Runs with PET-OMat-S in UPET 0.3.1 are used to find the biaxial strain in the (001) plane that brings the volume per atom of La2PtSi6 (Amm2) to 20.08 Å³, within 0.05 Å³. Calculations are available only at -2.4, -1.6, -0.8 and 0 %.

The search starts at 0 %, which gives 20.63 Å³. So far the result is too high, and stretching a crystal usually gives it more volume. The search therefore continues with -0.8 %, giving 20.40 Å³. Through the last two results, a straight line meets the target at about -1.91 %, so the next run is at -1.6 %. It gives 20.17 Å³. The target is still further on, so -2.4 % comes next. It gives 19.94 Å³. The neighbouring settings -2.4 % and -1.6 % bracket the target of 20.08 Å³, but neither result lies within the tolerance. The closest is -1.6 %, with 20.17 Å³. A straight line between the two results reaches the target at about -1.91 %.